# Finding the biaxial strain in the (0001) plane that gives SrCa2As2 (P-3m1) a chosen maximum zone-centre phonon frequency without LO shift

The biaxial strain in the (0001) plane is adjusted until the maximum zone-centre phonon frequency without LO shift of SrCa2As2 (P-3m1) lies within 1 cm⁻¹ of 223 cm⁻¹. Each run uses PBEsol as implemented in the unnamed plane-wave code. Each calculation must use one of the settings -2.4, -1.2, 0, +1.2 and +2.4 %. Settings outside this list are not available.

The search begins at 0 %, which gives 216 cm⁻¹. The first value falls below the target. A second run at +1.2 % is needed to find the direction, and it gives 209 cm⁻¹. The last two runs suggest, by a linear estimate, a setting of about -1.2 %. The closest available one is -1.2 %. It gives 222 cm⁻¹. The run at -1.2 % gives 222 cm⁻¹, which meets the target. In total, three runs were needed.